## Which of the films with (11-20) faces that contain germanium has the wanted ionisation energy

Problem: which of 14 films with (11-20) faces that contain germanium has an ionisation energy of 4.98 eV, to within 0.04 eV? We calculate the ionisation energy with PBE in VASP, one candidate at a time. Previous calculations have already given the band gap of all candidates, summarised below.

| candidate | crystal structure | film | band gap (eV) |
|---|---|---|---|
| BeGeAs2(11-20) | R3m | 7.7 Å | 0.3 |
| AuGe2SbTe5(11-20) | P3m1 | 8.6 Å | 0.4 |
| GeSn2C(11-20) | R3m | 6.0 Å | 0.2 |
| GeSnTeS(11-20) | R3m | 8.3 Å | 0.9 |
| SiGe(11-20) | P3m1 | 5.9 Å, H-capped | 1.5 |
| SiGe5(11-20) | P3m1 | 4.0 Å, H-capped | 1.9 |
| Ge2SnTe2Se(11-20) | P3m1 | 8.5 Å | 0.7 |
| ZnGeSeC(11-20) | R3m | 7.1 Å | 0.6 |
| Ge3Sn(11-20) | P3m1 | 4.2 Å, H-capped | 2.4 |
| Si3Ge(11-20) | R3m | 5.9 Å, H-capped | 1.5 |
| SiGe3(11-20) | P3m1 | 8.0 Å, H-capped | 1.4 |
| RbKGeF6(11-20) | P3m1 | 11.7 Å | 5.3 |
| Ge3C(11-20) | P3m1 | 7.3 Å | 0.2 |
| NaGeN(11-20) | P6_3mc | 4.7 Å | 1.2 |

Among films with (11-20) faces that contain germanium, a larger band gap has so far mostly gone with a higher ionisation energy. This guides the choice of the next candidate. Starting with Ge3Sn(11-20), we find an ionisation energy of 5.36 eV. The value exceeds the target, so SiGe5(11-20), with a smaller band gap of 1.9 eV, comes next and gives 4.97 eV. So this is the crystal we were looking for.